There are 16 crystals of three elements to choose from, and the aim is a band gap of 4.5 eV, within 0.2 eV. Each candidate's band gap is computed separately at the PBE level in GPAW. All structures had been relaxed beforehand at the PBEsol level. For each candidate, the mean atomic mass is available beforehand, as shown below.

| candidate | mean atomic mass (u) |
|---|---|
| AlAgS2 (I-42d) | 49.74 |
| Mg3ZnO4 (Cm) | 25.29 |
| AlNO4 (P2_1) | 17.50 |
| NiPt2Re (P4/mmm) | 158.77 |
| Co2NiSi6 (Cmmm) | 38.34 |
| TiV2W (Heusler) | 83.40 |
| Pt2SiGe (P2_1) | 122.72 |
| AlGa3P4 (Pmm2) | 45.01 |
| GaAu6Si2 (P-62m) | 145.30 |
| ScInF6 (R-3) | 34.22 |
| GaHO2 (Pmn2_1) | 25.68 |
| In4AsP3 (Amm2) | 78.39 |
| SiGe2Sn3 (P3m1) | 88.25 |
| InTlS2 (R-3m) | 95.83 |
| Fe2SnPb (P-6m2) | 109.40 |
| Si2CN4 (Aea2) | 17.74 |

In earlier results for crystals of three elements, the mean atomic masses and band gaps have mostly moved in opposite directions, a higher mean atomic mass usually meaning a smaller band gap. The selection follows this pattern.

1. We begin with AlNO4, which gives 5.6 eV.
2. This is too high, so a crystal with a higher mean atomic mass is taken next: Co2NiSi6, whose mean atomic mass is 38.34 u. It gives 0.0 eV.
3. A straight line through the last two results puts the target at a mean atomic mass of about 21.59 u. Of the remaining candidates, Mg3ZnO4 comes nearest (25.29 u), and it gives 2.2 eV.
4. Being too low, the result points towards a lower mean atomic mass. The choice falls on Si2CN4 (17.74 u), which gives 4.4 eV.

This crystal therefore meets the requirement, and the search is complete.